Goal of this workflow: among 10 crystals that contain tellurium, find one whose volume per atom is within 0.7 Å³ of 22.2 Å³. The candidates are calculated one at a time in VASP 6.6.1 at the PBE level. To guide the choice, here is the known mean atomic mass of each candidate.

| candidate | structure | mean atomic mass (u) |
|---|---|---|
| TeO | Fd-3m | 71.8 |
| Ga2As2Te | P4/mmm | 83.4 |
| ScTiTe3 | cubic perovskite | 95.1 |
| MgBe2Te2O | P4/mmm | 52.3 |
| Mg7ZnCd2Te10 | P1 | 86.8 |
| Ge3SnTe4 | P4/mmm | 105.9 |
| Sn2Sb3Te2 | R-3m | 122.6 |
| Mg2Te3O | P6/mmm | 74.6 |
| BiTe | R-3m | 168.3 |
| NbMo2Te6 | P-3m1 | 116.7 |

Previous results for crystals that contain tellurium show volume per atom mostly increasing with mean atomic mass, so the candidates are chosen with that in mind. The first candidate is NbMo2Te6, and its volume per atom comes out at 28.0 Å³. The result is above the target. Next is Ga2As2Te, whose mean atomic mass is lower at 83.4 u, and it comes out at 22.4 Å³. The result lies within the tolerance, which makes this crystal the answer.